Search for a target density among crystals of space group P2_1/m that contain sulfur

We looked for a density of 5.86 g/cm³, within 0.10 g/cm³, among 9 crystals of space group P2_1/m that contain sulfur. One candidate at a time was calculated with r2SCAN in VASP. The mean atomic mass of each candidate is already known and is listed below.

| candidate | mean atomic mass (u) |
|---|---|
| TaNbS5 | 62.0 |
| SrSO3 | 33.5 |
| HfTiS4 | 59.1 |
| CsLuSeS | 104.7 |
| SnPb2S3 | 104.9 |
| SnSO3 | 39.8 |
| NaHS | 18.7 |
| PbSO3 | 57.5 |
| NbMoS3 | 57.0 |

The search is guided by a trend seen in earlier results for crystals of space group P2_1/m that contain sulfur. In these, a higher mean atomic mass is mostly accompanied by a higher density.

HfTiS4 was calculated first and gave a density of 5.20 g/cm³.

The value was too low. The next candidate, TaNbS5, has a higher mean atomic mass of 62.0 u, and it gave 3.56 g/cm³.

For TaNbS5, the result went in the wrong direction. The mean atomic mass alone therefore does not settle the outcome. Since the value was below the target, we chose a crystal with a higher mean atomic mass. The choice was SnPb2S3, at 104.9 u, which gave 6.67 g/cm³.

With the result above the target, we turned to CsLuSeS, whose mean atomic mass of 104.7 u is lower. It yielded 5.87 g/cm³.

It is therefore the crystal that was looked for. The search required four runs.